### Finding the right biaxial strain in the (0001) plane for a chosen minimum optical phonon frequency in AlN (wurtzite)

Calculations with PBEsol, run in VASP, are used here to find the biaxial strain in the (0001) plane that brings the minimum optical phonon frequency of AlN (wurtzite) to 228.4 cm⁻¹ within 0.9 cm⁻¹. The search is confined to -2, -1, 0, +1 and +2 %, as these are the only settings at which runs can be made.

At 0 %, the starting point, the result is 235.5 cm⁻¹.

That is too high, and one run does not show which way to go, so a second run is made at -1 %. It gives 231.2 cm⁻¹.

By a linear estimate from the last two runs, the target lies near -1.7 %. The run at -2 %, the nearest setting available, gives 226.5 cm⁻¹.

The two neighbouring settings -2 % and -1 % straddle the target of 228.4 cm⁻¹, but neither result is close enough to count. The smaller miss belongs to -2 %, with 226.5 cm⁻¹. Joining the two results with a straight line puts the target at about -1.6 %.